## Selecting among crystals that contain hydrogen by longitudinal speed of sound

This search covered 9 crystals that contain hydrogen and sought a longitudinal speed of sound of 4.688 km/s, within 0.040 km/s. Each candidate was calculated individually with PBEsol using VASP 6.6.1.

The following table contains the mean atomic mass of all candidates, which was known in advance.

```json
[
  {"candidate": "CaLiH3 (cubic perovskite)", "mean atomic mass (u)": 10.0},
  {"candidate": "SrGa2H2 (P-3m1)", "mean atomic mass (u)": 45.8},
  {"candidate": "BaSr5H3N3 (P31m)", "mean atomic mass (u)": 51.7},
  {"candidate": "CsTiTlH6 (P3m1)", "mean atomic mass (u)": 43.5},
  {"candidate": "CaGaSnH (P3m1)", "mean atomic mass (u)": 57.4},
  {"candidate": "Na2GaH4ClO4 (P4/nmm)", "mean atomic mass (u)": 18.3},
  {"candidate": "Ag2H (CdI2 type)", "mean atomic mass (u)": 72.2},
  {"candidate": "NaHO (P2_1/m)", "mean atomic mass (u)": 13.3},
  {"candidate": "KMgHBr2 (Pmmm)", "mean atomic mass (u)": 44.8}
]
```

Earlier results for crystals that contain hydrogen showed that those with a higher mean atomic mass mostly had a lower longitudinal speed of sound. This trend guided the choice of candidates.

The calculation for NaHO, the first candidate, yielded 4.853 km/s.

To lower the result, we selected CsTiTlH6, whose mean atomic mass of 43.5 u was higher, and obtained 2.573 km/s.

A straight line through the last two results placed the target at a mean atomic mass of about 15.5 u. Of the remaining candidates, Na2GaH4ClO4 came closest, with 18.3 u, and gave 4.676 km/s.

The search among crystals ended here, as this candidate matched the target within the tolerance.